## Finding the biaxial strain in the (0001) plane at which Sc2Ge2Te5 (P-3m1) reaches a target mean nearest-neighbour distance

The question addressed here is which biaxial strain in the (0001) plane brings the mean nearest-neighbour distance of Sc2Ge2Te5 (P-3m1) to 2.8843 Å, to within 0.0010 Å, and it is answered by a series of r2SCAN+rVV10 calculations with the unnamed plane-wave code. Runs are available at -3, -2, -1 and 0 % and at no other setting.

The first run, at 0 %, gives 2.9041 Å.

As the current result is too high and stretching a crystal usually moves its atoms apart, the search continues on the side this indicates, with -2 %. That run gives 2.8845 Å. The result therefore agrees with the target of 2.8843 Å within the tolerance, and no further runs are needed.